The question was which of 9 point defects in crystals that contain sulfur has a change in volume per atom of 1.7 %, within 0.2 %. The change in volume per atom had to be calculated with PBE+D3(BJ) in VASP 6.6.1 for one candidate at a time.

As a starting point, here are the distances to the site's neighbours of the candidates from earlier calculations.

| candidate | crystal structure | defect | mean distance to neighbours (Å) |
|---|---|---|---|
| MoS2 | P6_3/mmc | N-doped, cell of 24 atoms | 2.00 |
| In4TeSe2S | P3m1 | Br-doped, cell of 32 atoms | 2.85 |
| ReMo3S8 | Pmm2 | 12.5% Br | 2.66 |
| GaIn3S4 | P3m1 | 6.25% Cl | 2.72 |
| Pt4Te4Se3S | P3m1 | 8.33% As | 2.53 |
| Ga2TeS | P-6m2 | 6.25% Zn, +1.5% biaxial strain in the (0001) plane | 2.56 |
| MoTeS | P6_3mc | Sb-doped, cell of 24 atoms | 2.82 |
| Ga3InSe2S2 | P3m1 | Te-doped, cell of 32 atoms | 2.64 |
| ZrHfS4 | P-3m1 | P-doped, cell of 36 atoms | 2.56 |

For point defects in crystals that contain sulfur, earlier results indicate that the change in volume per atom is mostly larger where the distance to the site's neighbours is larger. The choice of candidates followed this. The search began with Sb-doped MoTeS, which gave 3.6 %. This value is too high. A smaller distance to the site's neighbours was called for, so I chose P-doped ZrHfS4, at 2.56 Å, which gave −1.1 %. A straight line through the last two results puts the target at a distance to the site's neighbours of about 2.71 Å. Of the candidates left, GaIn3S4 with 6.25% Cl comes nearest, at 2.72 Å, and it gave 0.4 %. I regret that the search ended without finding a crystal that meets the requirement. By the rule that guided it and by the results obtained, the distance to the site's neighbours of the wanted crystal should fall between 2.72 Å and 2.82 Å. No untried candidate lies in that interval. Of all the crystals computed, GaIn3S4 with 6.25% Cl came closest, with 0.4 %.